One at a time, 11 crystals of three elements are examined with PBE+U in SIESTA to find a crystal whose maximum zone-centre phonon frequency without LO shift comes to 823.19 cm⁻¹, within 10.00 cm⁻¹.

As a guide, the following table gives the mean atomic mass of each crystal, already known.

```
candidate,structure,mean atomic mass (u)
NaNiO2,C2/m,28.42
TiSiO4,Cmmm,23.32
NaAuO2,C2/m,62.99
NaCoO2,R-3m,28.48
TiSiO4,F-43m,23.32
LiCoO2,R-3m,24.47
ZrNF,half-Heusler,41.41
Ti2GeO6,C2,29.37
HfNF,half-Heusler,70.50
MgTiO3,R3c,24.03
K2NiO2,I4/mmm,33.78
```

Among crystals of three elements, previous calculations indicate that a higher mean atomic mass usually goes with a lower maximum zone-centre phonon frequency without LO shift. This trend informs which candidate to examine next.

The first candidate is LiCoO2, whose maximum zone-centre phonon frequency without LO shift comes out as 589.40 cm⁻¹. Too low, then. Moving to a lower mean atomic mass leads to TiSiO4 (Cmmm) (23.32 u), for which the calculation returns 829.35 cm⁻¹. This is the crystal the search was meant to find, and it took two runs to reach it.